Runs in the unnamed plane-wave code with r2SCAN are used to find the share of Sr replaced by Pb at which the band gap of SrAlGeH (P3m1) comes to 0.349 eV, to within 0.050 eV. The choice is restricted to 0, 33.3, 66.7 and 100 %.

The search begins at 100 %, which gives 0.000 eV. Since the first run sat at the edge of the available settings and its value was too low, the remaining settings all lie on one side. Of these, 66.7 % is tried next and gives 0.366 eV. This is close enough, and the search ends.